For TaC (rock salt), the density depends on strain along [111] under uniaxial stress. Which value gives 14.324 g/cm³, within 0.020 g/cm³? HSE06 calculations in the unnamed code decide. Each run must use one of the listed settings. These are -1.5, 0, +1.5 and +3 %.

At +1.5 %, the first run gives 14.443 g/cm³. Here the result is too high. It is known that stretching a crystal usually lowers its density. Following this, we try +3 %. It yields 14.333 g/cm³. That is close enough to 14.324 g/cm³. The search stops after two runs.